Target: shear modulus of ScSe (rock salt) equal to 53.35 GPa ± 4.00 GPa, varying the share of Se replaced by N. Method: PET-OMAD-S, run in UPET 0.3.1. Runs can be performed at 0, 25, 75 and 100 %, and at no other setting.

Run 1: at 75 %, result 117.79 GPa. Result above target, direction unknown. Second run at 25 %: 59.83 GPa. Right direction, insufficient step. Next run at 0 %: 41.83 GPa. None of the available settings gives a result within the tolerance of the target value. The results for 0 % and 25 %, which are neighbours, enclose 53.35 GPa. The closer one belongs to 25 % and amounts to 59.83 GPa. Linear interpolation places the target at about 16 %.